Task: among 12 crystals that contain magnesium, find one with a formation energy of -1.0836 eV/atom (tolerance 0.1000 eV/atom). Method: LDA, in Quantum ESPRESSO, one candidate per run.

The mean nearest-neighbour distance of each candidate is known from earlier calculations:

```
candidate	structure	mean nearest-neighbour distance (Å)
MgZnF4	Cmmm	1.965
MgTi2O5	Cmcm	1.873
CaMg2AsN	P4/mmm	2.312
MgZn2O3	P3m1	1.945
MgSnN2	R3m	2.031
Mg2TiO4	spinel	1.891
Mg3Sb	Cu3Au type	3.121
MgSiN2	I-42d	1.826
MgZn	CsCl type	2.770
Mg4AsBr5	P-62m	2.578
MgNi3B	Pm-3m	2.045
CaMgCl4	P4/mmm	2.735
```

Earlier results for crystals that contain magnesium show that those with a larger mean nearest-neighbour distance mostly have a higher formation energy. This guides the choice among the candidates.

Run 1, Mg3Sb: -0.2022 eV/atom. Since the last result is too high, the next candidate has a smaller mean nearest-neighbour distance: MgZn, at 2.770 Å, giving -0.0640 eV/atom. Against the rule of thumb, MgZn moved the result away from the target. Mean nearest-neighbour distance alone does not decide, and the search goes on. Since the last result is too high, the next candidate has a smaller mean nearest-neighbour distance: CaMg2AsN, at 2.312 Å, giving -1.0389 eV/atom. This meets the target of -1.0836 eV/atom, so the search ends with this crystal.